Locating the strain along [111] under uniaxial stress at which BaTe (rock salt) reaches a target band gap

Search over strain along [111] under uniaxial stress for BaTe (rock salt). Goal: band gap 1.34 eV ± 0.01 eV. Each run uses PBEsol in VASP. Runs are available only at -4.5, -3, -1.5 and 0 %.

At 0 % the result is 1.40 eV. Run one sat at the edge of the available settings and came out too high. With one side left to search, −3 % is next. Result: 1.29 eV. The last two runs, joined by a straight line, put the target near −1.6 %. The run at −1.5 %, the closest setting available, gives 1.34 eV. The target is 1.34 eV, and this result is within tolerance. The search ends after three runs.